The electron affinity of films with (11-20) faces and the search for a target value

This section identifies which of 14 films with (11-20) faces has an electron affinity of 2.1 eV, within 0.1 eV. We calculated candidates one by one with r2SCAN in the unnamed plane-wave code.

For each candidate, the band gap is known from earlier calculations, as shown in the following table.

| candidate | crystal structure | film | band gap (eV) |
|---|---|---|---|
| Li2TaSbO6(11-20) | R-3 | 7.8 Å | 2.8 |
| BaMg2As2(11-20) | P-3m1 | 8.9 Å | 1.7 |
| LaAlO3(11-20) | R-3c | 8.0 Å | 4.3 |
| ZnCdSeS(11-20) | R3m | 6.0 Å | 2.2 |
| MgCdS2(11-20) | P3m1 | 10.2 Å | 2.9 |
| Zn3Hg2SeS4(11-20) | R3m | 5.9 Å | 2.1 |
| In2CS(11-20) | R3m | 9.6 Å | 0.5 |
| MgS2(11-20) | R-3m | 4.0 Å | 2.1 |
| CdSnO3(11-20) | R3c | 5.5 Å | 1.5 |
| Ga4BSb2As3(11-20) | R3m | 4.0 Å | 1.5 |
| La2MgHfO6(11-20) | R-3 | 8.6 Å | 4.1 |
| Al2GaIn2As5(11-20) | R3m | 6.2 Å | 0.7 |
| MgTiO3(11-20) | R3c | 10.1 Å | 3.3 |
| MgSe(11-20) | – | 8 Å, Se at the surface | 3.5 |

The choice of candidates followed a trend from earlier results for films with (11-20) faces. In these, the electron affinity mostly falls as the band gap rises.

The first candidate is CdSnO3(11-20). Its electron affinity is 5.1 eV. The value is too high. The next candidate, LaAlO3(11-20), has a larger band gap of 4.3 eV and gives 2.1 eV. Its value matches 2.1 eV within the tolerance, so this crystal is the one we looked for.